### Selection of crystals of space group P3m1 by Young's modulus

The task is to identify which of 16 crystals of space group P3m1 has a Young's modulus of 223.7 GPa, within 10.0 GPa. The Young's modulus is calculated for one candidate at a time with MACE-MPA-0 in MACE. Earlier calculations provide the volume per atom for each candidate. These values are given in the following table.

```json
[
  {"candidate": "Al3NiCu", "volume per atom (Å³)": 14.2},
  {"candidate": "Hf2TiC2N", "volume per atom (Å³)": 11.6},
  {"candidate": "Ba4AlGa3Si4H4", "volume per atom (Å³)": 20.9},
  {"candidate": "AlAuSe2", "volume per atom (Å³)": 25.5},
  {"candidate": "Sc3ZrGaIn", "volume per atom (Å³)": 21.8},
  {"candidate": "TaNbN", "volume per atom (Å³)": 13.4},
  {"candidate": "Mg2Zn3CdSe6", "volume per atom (Å³)": 25.9},
  {"candidate": "TiAlRh", "volume per atom (Å³)": 15.1},
  {"candidate": "TiNbN2", "volume per atom (Å³)": 12.4},
  {"candidate": "Al2GaCo2", "volume per atom (Å³)": 13.7},
  {"candidate": "TiAlAg", "volume per atom (Å³)": 17.1},
  {"candidate": "GdLuO3", "volume per atom (Å³)": 13.5},
  {"candidate": "Ta2W2CN3", "volume per atom (Å³)": 10.4},
  {"candidate": "TaNbCo8Mo2", "volume per atom (Å³)": 12.5},
  {"candidate": "Si4Ge2PbC3", "volume per atom (Å³)": 15.6},
  {"candidate": "ZnHgS2", "volume per atom (Å³)": 23.4}
]
```

Within crystals of space group P3m1, earlier results show a lower Young's modulus for most of those with a larger volume per atom. This serves as a guide in choosing among the candidates.

Starting with GdLuO3, the calculation yields a Young's modulus of 101.7 GPa. The result lies below the target, so Hf2TiC2N is taken next because of its smaller volume per atom of 11.6 Å³. It gives 450.3 GPa. The linear estimate based on the last two results corresponds to a volume per atom of approximately 12.8 Å³. The next candidate is therefore TaNbCo8Mo2, with 12.5 Å³, which gives 228.3 GPa. This is the crystal that was sought, and the search ends.